Which of 11 crystals that contain gallium has a formation energy of −0.158 eV/atom, within 0.020 eV/atom? The search answers this by calculating one candidate at a time with PBE+D4 in VASP.

For each candidate, the mean nearest-neighbour distance is already known from previous calculations. The table collects these values.

```
candidate           mean nearest-neighbour distance (Å)
GaInTe2 (R3m)                                      2.69
GaAuTeSe (P4/mmm)                                  2.78
Ga3InS4 (P3m1)                                     2.39
GaSe (R3m)                                         2.45
Ga3InSe4 (P3m1)                                    2.51
AlGaIn2S6 (P-6m2)                                  2.43
Ga3InTe2Se2 (P3m1)                                 2.58
GaAgTeSe (P4/mmm)                                  2.80
AlGaIn2Se6 (P-6m2)                                 2.57
Ga3InTe4 (P3m1)                                    2.62
GaCuTeSe (P4/mmm)                                  2.70
```

Within crystals that contain gallium, the formation energy is mostly higher where the mean nearest-neighbour distance is larger. This rule from earlier results directs the search.

Candidate 1 is AlGaIn2S6, with a formation energy of −0.730 eV/atom. Too low a value calls for a larger mean nearest-neighbour distance. The next candidate is GaAgTeSe, at 2.80 Å. The result is −0.177 eV/atom. The tolerance is met. The search ends after two runs.